At which biaxial strain in the (0001) plane does the mean nearest-neighbour distance of Ga4SbAs3 (R3m) reach 2.495 Å, within 0.001 Å? We answer this with GFN1-xTB calculations in tblite 0.8.0. The search is limited to -2.4, -1.6, -0.8 and 0 %. Runs at other settings are not possible.

First run: 0 %, giving 2.513 Å. The value so far is too high. Since stretching a crystal usually moves its atoms apart, the next setting is −0.8 %. It gives 2.510 Å.

The change was in the right direction but too small. A run further on, at −1.6 %, gives 2.504 Å. From the last two runs, a straight line hits the target at roughly −2.80 %. At −2.4 %, the closest setting, the result is 2.495 Å. That is close enough to 2.495 Å. The search stops after four runs.